Search among films with (11-20) faces for a prescribed electron affinity

From a set of 15 films with (11-20) faces, a crystal with an electron affinity of 3.457 eV, within 0.080 eV, is to be found by successive HSE06@PBE calculations with GPAW 26.7.0. Prior to these calculations, all structures were relaxed with PBE.

Values of the band gap from earlier calculations are given below for all candidates.

| candidate | crystal structure | film | band gap (eV) |
|---|---|---|---|
| Zn2SeS(11-20) | P3m1 | 9.9 Å | 3.12 |
| Sr2IBrCl2(11-20) | R3m | 4.8 Å | 5.07 |
| LiO(11-20) | P6_3/mmc | 7.9 Å | 4.02 |
| Pb2SeS(11-20) | R-3m | 8.6 Å | 1.85 |
| ZnTe(11-20) | wurtzite | 8.7 Å | 2.79 |
| Ca2NCl(11-20) | P-3m1 | 3.6 Å | 1.76 |
| Li4CdP2(11-20) | R-3m | 6.6 Å | 1.54 |
| Cd2TeSe(11-20) | P3m1 | 6.8 Å | 2.32 |
| RbKGeF6(11-20) | P3m1 | 5.9 Å | 7.66 |
| KYF4(11-20) | – | 8 Å, K at the surface | 8.45 |
| SrMg2Bi2(11-20) | P-3m1 | 4.8 Å | 1.75 |
| Al2SbAs(11-20) | R3m | 10.6 Å | 1.11 |
| GaAlN2(11-20) | R3m | 4.7 Å | 2.50 |
| MgO(11-20) | P6_3/mmc | 7.0 Å | 4.53 |
| KBiS2(11-20) | R-3m | 6.2 Å | 1.44 |

In previous results for films with (11-20) faces, the band gap and the electron affinity tend to move in opposite directions, so a larger band gap is taken to indicate a smaller electron affinity when candidates are selected. A value of 1.707 eV is obtained for RbKGeF6(11-20), the first candidate. Since this result is too low, a crystal with a smaller band gap is selected next: Zn2SeS(11-20), with 3.12 eV, which gives 3.486 eV. This crystal is therefore the one sought, and the search was ended after two runs.